The task is to find, among 8 point defects in crystals that contain antimony, a crystal with a defect formation energy of 1.60 eV, to within 0.06 eV. Each candidate is calculated separately with r2SCAN+rVV10 in VASP 6.6.1. The table below lists the outward shift of the neighbours of each candidate from earlier calculations.

| candidate | crystal structure | defect | mean outward shift of neighbours (Å) |
|---|---|---|---|
| Ge2Sb2Te5 | P-3m1 | Sb-on-Ge antisite, cell of 36 atoms | 0.1 |
| ScGeSbSe4 | R3m | Se vacancy (next to 3 Ge), cell of 27 atoms | −0.1 |
| GeSb2Te4 | R3m | Te vacancy (next to 3 Sb), cell of 27 atoms | −0.1 |
| SnSb2Te4 | R-3m | Te-on-Sn antisite, cell of 28 atoms | 0.1 |
| Al4Sb2AsP | R3m | Sb-on-P antisite, cell of 32 atoms | 0.2 |
| GeBiSb3Te7 | P3m1 | Sb vacancy (site 3 of 3), cell of 35 atoms | 0.0 |
| ScGe2SbTe5 | P3m1 | Sb vacancy, cell of 35 atoms | −0.1 |
| GeBiSbTe4 | R3m | Te vacancy (next to 3 Ge and 3 Sb), cell of 27 atoms | −0.1 |

For point defects in crystals that contain antimony, earlier results link a larger outward shift of the neighbours to a lower defect formation energy in most cases. The choice of candidates follows this rule.

First we calculate the Sb-on-Ge antisite in Ge2Sb2Te5: the defect formation energy is 0.42 eV.

This is too low, so the next candidate has a smaller outward shift of the neighbours: the Te vacancy in GeSb2Te4, with −0.1 Å. It gives 1.62 eV.

This crystal meets the target of 1.60 eV, and the search stops here.